Selection from crystals that contain silicon by minimum direct gap

To find which of 14 crystals that contain silicon reaches a minimum direct gap of 0.958 eV within 0.200 eV, the minimum direct gap is calculated for one candidate after another with LDA in GPAW. Before these calculations, all structures were relaxed with r2SCAN.

For all candidates, the mean atomic mass is known beforehand:

```
candidate   structure  mean atomic mass (u)
MgZnSi2As4        I-4                    56
CrSi2          P6_222                    36
Si5Ge3           Cmm2                    45
Si7Ge           P-4m2                    34
SiS2           C222_1                    31
ZrSi2GeO8       I-42m                    29
Si3Ge             R3m                    39
Si3N4          P6_3/m                    20
Hf3Si5C8          P-4                    48
Mg2SiH2O5        Imm2                    16
SiGeSn2O8         I-4                    39
TiSi2O6            C2                    22
TiSiGeO6           P2                    27
SiSe2          C222_1                    62
```

Earlier results for crystals that contain silicon show that those with a higher mean atomic mass mostly have a smaller minimum direct gap. This guides the choice.

1. The search starts with ZrSi2GeO8, which gives 3.640 eV.
2. To bring the value down, Hf3Si5C8 is taken next, with a higher mean atomic mass of 48 u. It gives 0.430 eV.
3. A straight line through the last two results puts the target at a mean atomic mass of about 45 u. Of the remaining candidates, Si5Ge3 comes nearest, with 45 u. It gives 0.404 eV.
4. Contrary to the rule of thumb, Si5Ge3 is further from the target than the previous candidate. The mean atomic mass is not the only factor. Since the value is below the target, a candidate with a lower mean atomic mass follows: Si3Ge, at 39 u. Result: 1.030 eV.

The target value 0.958 eV is met by this crystal, and the search stops.